Biaxial strain in the (001) plane required for a target mean nearest-neighbour distance in Fe3C (Pnma)

The aim is the biaxial strain in the (001) plane at which Fe3C (Pnma) has a mean nearest-neighbour distance of 1.9730 Å, within 0.0020 Å. Runs with PET-OMat-S in UPET are used to find it. Runs are available only at -2.4, -1.6, -0.8 and 0 %.

The run at 0 % comes first and gives 1.9822 Å. So far the value was too high. The next setting, -0.8 %, lies on the side indicated by the fact that stretching a crystal usually moves its atoms apart. Its result was 1.9772 Å.

A linear estimate from the last two results puts the target near -1.47 %. The closest setting is -1.6 %, which gives 1.9678 Å. No available setting meets the target of 1.9730 Å. The results for the neighbouring settings -1.6 % and -0.8 % bracket it, but both lie outside the tolerance. -0.8 % comes closest, at 1.9772 Å. A straight line between the two results crosses the target near -1.16 %.